Target: a mean nearest-neighbour distance of 2.266 Å for Sc2In2P3F3 (C2), within 0.001 Å. The strain along [010] under uniaxial stress is varied, and each run is calculated with HSE06 in VASP 6.6.1. Calculations are available only at -3, -1.5, 0, +1.5 and +3 %.

The run at +1.5 % comes first and gives 2.263 Å.
The result so far is too low. The search continues on the side indicated by the fact that stretching a crystal usually moves its atoms apart, with +3 % giving 2.266 Å.
This is within tolerance of the target, 2.266 Å, and the search ends after two runs.